We need the strain along [1-100] under uniaxial stress that brings the volume per atom of Cs3Sb2Br9 (P-3m1) to 41.148 Å³, within 0.030 Å³. Runs are made with PBE in VASP. We can run at -1, 0, +1 and +2 % and at no other setting.

Run 1 at 0 % gives 40.791 Å³. It is known that stretching a crystal usually gives it more volume. The value is too low, so +2 % is the next setting. It gives 41.168 Å³. The result is close enough to 41.148 Å³. The search ends here, after two runs.